This search asks at which biaxial strain in the (001) plane WMoSe2S2 (Pm) reaches a volume per atom of 18.163 Å³, within 0.060 Å³. VASP 6.6.1 with PBE+D3(BJ) supplies the values. The available runs use -1.5, 0, +1.5 and +3 %, and nothing lies in between.

We start at 0 % and obtain 18.550 Å³. The current result is too high. Since stretching a crystal usually gives it more volume, the next run moves to -1.5 %, which gives 18.149 Å³. This lies within the tolerance, so the search stops after two runs. Exactly 18.163 Å³ would correspond to about -1.45 %, interpolating between the runs.